The change in volume per atom of bismuth-doped crystals: selecting a candidate with a desired value

Among 10 bismuth-doped crystals, a crystal is sought with a change in volume per atom of 3.118 %, within a tolerance of 0.100 %. The change in volume per atom of each candidate is calculated in turn with r2SCAN, using the unnamed code.

Previous calculations supply the following values of the distance to the site's neighbours for the candidates.

\begin{tabular}{lrrr}
\hline
candidate & crystal structure & defect & mean distance to neighbours (Å) \\
\hline
AlAgTe2 & I-42d & Bi-doped, cell of 32 atoms & 2.797 \\
CaRu4Sn6 & I-42m & Bi-doped, cell of 33 atoms & 2.709 \\
ZrHfTi2O8 & Cmm2 & Bi-doped, cell of 48 atoms & 2.190 \\
Mg2ZnCd2HgTe6 & C2 & Bi-doped, cell of 36 atoms & 3.049 \\
ZrO2 & P2\_1/c & Bi-doped, cell of 48 atoms & 2.268 \\
AuSbTe & C2/c & Bi-doped, cell of 36 atoms & 3.231 \\
GeO2 & P3\_121 & Bi-doped, cell of 27 atoms & 2.100 \\
Ta2O5 & C2/c & Bi-doped, cell of 28 atoms & 2.087 \\
PdTe & NiAs type & Bi-doped, cell of 32 atoms & 2.866 \\
Si3GeC2 & Cmc2\_1 & Bi-doped, cell of 24 atoms & 2.671 \\
\hline
\end{tabular}

Earlier results for bismuth-doped crystals show that those with a larger distance to the site's neighbours mostly have a smaller change in volume per atom, and this guides the choice of candidates.

Bi-doped PdTe is calculated first and gives 0.228 %. Since the value falls short of the target, the next candidate should have a smaller distance to the site's neighbours. The choice falls on Bi-doped GeO2 (2.100 Å), which gives 5.343 %. The result lies above the target. A candidate with a larger distance to the site's neighbours is therefore selected, namely Bi-doped Si3GeC2, at 2.671 Å, and its calculation yields 1.329 %. The result lies below the target. A candidate with a smaller distance to the site's neighbours is therefore selected, namely Bi-doped ZrHfTi2O8, at 2.190 Å, and its calculation yields 1.380 %. The search concluded without a result after four runs. Taken together with the guiding criterion, the computed values indicate a distance to the site's neighbours between 2.100 Å and 2.190 Å for the sought crystal, but no untried candidate lies within that range. Of the crystals studied, Bi-doped ZrHfTi2O8 came nearest, with 1.380 %.